Formation energy as the selection criterion among crystals that contain cobalt

The aim was to find which of 12 crystals that contain cobalt had a formation energy of 0.221 eV/atom, within 0.030 eV/atom. The formation energy was calculated for one candidate at a time with PBE in GPAW. Values of mean nearest-neighbour distance for all candidates were available from earlier calculations and are tabulated below.

| candidate | structure | mean nearest-neighbour distance (Å) |
|---|---|---|
| TiAlCoCu | Pmmm | 2.53 |
| CoCu3 | Fm-3m | 2.49 |
| Co2AgSn | Heusler | 2.67 |
| CoNiPtSi6 | I4mm | 2.36 |
| CoRu2 | CdI2 type | 2.60 |
| AlCo2Cu | P4/mmm | 2.47 |
| Al4CoNi | P4/nmm | 2.46 |
| Co3O4 | Fd-3m | 1.93 |
| Fe5Co2Ni2Pd | P4/mmm | 2.49 |
| TaNb3Co12 | P4/mmm | 2.57 |
| MnFeCoNi | Amm2 | 2.47 |
| Co3PdSi4 | R3 | 2.36 |

For crystals that contain cobalt, earlier results indicated that the formation energy was mostly higher when the mean nearest-neighbour distance was larger. Candidates were picked on that basis.

The search began with TaNb3Co12, which gave -0.194 eV/atom. Below target, so the search moved to a larger mean nearest-neighbour distance: Co2AgSn (2.67 Å) gave 0.235 eV/atom. This crystal met the target, so the search stopped here.